## Finding the right strain along [1-100] under uniaxial stress for a target density of MoTeS (R3m)

At what strain along [1-100] under uniaxial stress is the density of MoTeS (R3m) equal to 6.967 g/cm³, within 0.006 g/cm³? We settle this with PET-OMat-S+D3(BJ) calculations in UPET 0.3.1. In this set of calculations, runs are possible at -1, 0, +1 and +2 % and nowhere in between.

Starting at -1 %, we obtain 7.093 g/cm³. We are too high at the moment. Recall that stretching a crystal usually lowers its density. Following that, we try 0 % next, which gives 7.040 g/cm³.

A straight line through the last two runs reaches the target at about +1.4 %. The nearest available setting is +1 %, and it gives 7.001 g/cm³. The last two runs, joined by a straight line, point to roughly +1.9 %. We take +2 %, the nearest option, which gives 6.970 g/cm³. That is within the tolerance, so the search ends here after four runs.